**Setting the biaxial strain in the (001) plane so that SnO2 (rutile) has the required minimum direct gap**

Task: determine the biaxial strain in the (001) plane for which the minimum direct gap of SnO2 (rutile) equals 1.253 eV to within 0.010 eV, using LDA calculations in CP2K. The available settings are -2.4, -1.6, -0.8 and 0 %. Runs cannot be performed anywhere else.

We start at -2.4 % and obtain 1.343 eV. The first run, at the outermost setting, gave a value that is too high. With that, the search can only move in one direction. Next comes -0.8 %, with a result of 1.165 eV. A straight line through the two latest results meets the target near -1.59 %, so the next run is at -1.6 %: 1.253 eV. The result agrees with the target of 1.253 eV within the tolerance, so no further runs are needed.

All the runs mentioned so far are given in the table below, in the order of calculation.

| strain (%) | minimum direct gap (eV) |
|---|---|
| -2.4 | 1.343 |
| -0.8 | 1.165 |
| -1.6 | 1.253 |